At what strain along [010] under uniaxial stress does AuPdSn8 (C222) reach a volume per atom of 24.273 Å³, to within 0.006 Å³? Calculations with PBEsol in VASP 6.6.1 answer this. The runs are restricted to -0.8, 0, +0.8 and +1.6 %. No other settings can be used.

We start at 0 %, which gives 24.212 Å³. As stretching a crystal usually gives it more volume, and the result so far is too low, +0.8 % is tried next. It yields 24.239 Å³. Drawing a straight line through the last two results puts the target at roughly +1.81 %. We therefore run at +1.6 %, the closest setting available, and get 24.277 Å³. The result lies within the tolerance, which ends the search after three runs.